Finding a crystal with the required mean nearest-neighbour distance among crystals of space group Immm

Problem: which of the 10 crystals of space group Immm has a mean nearest-neighbour distance of 1.84 Å, to within 0.04 Å? The mean nearest-neighbour distance is calculated with CHGNet 0.3.0 in the chgnet package, one candidate at a time.

The table gives the known mean atomic mass of each candidate.

```json
[
  {"candidate": "Si2GeSnO8", "mean atomic mass (u)": 31.3},
  {"candidate": "Fe2MoB4", "mean atomic mass (u)": 35.8},
  {"candidate": "CoNi2Si6", "mean atomic mass (u)": 38.3},
  {"candidate": "Sc2AlN3", "mean atomic mass (u)": 26.5},
  {"candidate": "Ce2ZrO6", "mean atomic mass (u)": 51.9},
  {"candidate": "Pt2Mo", "mean atomic mass (u)": 162.0},
  {"candidate": "AlNiF5", "mean atomic mass (u)": 25.8},
  {"candidate": "Na4AgCl5", "mean atomic mass (u)": 37.7},
  {"candidate": "Rb2PtS2", "mean atomic mass (u)": 86.0},
  {"candidate": "VSn3O8", "mean atomic mass (u)": 44.6}
]
```

We are guided by earlier results for crystals of space group Immm: where the mean atomic mass is higher, the mean nearest-neighbour distance is mostly larger as well.

Candidate 1 is Ce2ZrO6, with a mean nearest-neighbour distance of 2.27 Å.

Since the value exceeds the target, we choose a lower mean atomic mass: AlNiF5 (25.8 u), which gives 1.83 Å.

This crystal therefore meets the requirement, which ends the search.